Selection of a crystal by Debye temperature from crystals of three elements

Which of 12 crystals of three elements has a Debye temperature of 118 K, within 7 K? We calculated the Debye temperature with SevenNet-l3i5 in SevenNet 0.13.0, one candidate at a time.

Earlier calculations provide the mean nearest-neighbour distance for all candidates, as summarised below.

\begin{tabular}{lr}
\hline
candidate & mean nearest-neighbour distance (Å) \\
\hline
CuSi2P3 (Imm2) & 2.24 \\
VAlGe (Fdd2) & 2.62 \\
Mg3Se2S (Imm2) & 2.51 \\
AlW6Si (Pm-3) & 2.55 \\
TiCoSi4 (Amm2) & 2.41 \\
ZrWO4 (Pc) & 2.09 \\
NaCuO2 (C2/m) & 1.99 \\
NiAuSn8 (C222) & 2.76 \\
GeSnO3 (cubic perovskite) & 2.18 \\
Al6AsN5 (P31m) & 1.96 \\
WSeO6 (P4mm) & 1.75 \\
La3AlO6 (R32) & 2.15 \\
\hline
\end{tabular}

For crystals of three elements, earlier results indicate that the Debye temperature is mostly lower where the mean nearest-neighbour distance is larger. The search made use of this relation.

The first candidate, Mg3Se2S, gives a Debye temperature of 279 K. The value lies above the target. The next candidate, NiAuSn8, has a larger mean nearest-neighbour distance of 2.76 Å and gives 117 K. With the tolerance met, this crystal is identified as the one sought.